# Locating the strain along [110] under uniaxial stress at which PbTe (rock salt) attains a given volume per atom

For PbTe (rock salt), the strain along [110] under uniaxial stress is sought at which the volume per atom equals 35.58 Å³ to within 0.02 Å³. The calculations employ PET-MAD-S 1.6 and were run in UPET 0.3.1. The available settings are limited to 0, +1.5, +3 and +4.5 %, and calculations at intermediate values are not possible.

The initial run was made at 0 % and produced 35.15 Å³. The value obtained so far is too low. Since stretching a crystal usually gives it more volume, the next run was made at +3 %, which gives 35.44 Å³. A straight line through the last two runs reaches the target at about +4.4 %. The nearest available setting is +4.5 %, which gave 35.58 Å³. The search is therefore complete, having required three runs in total.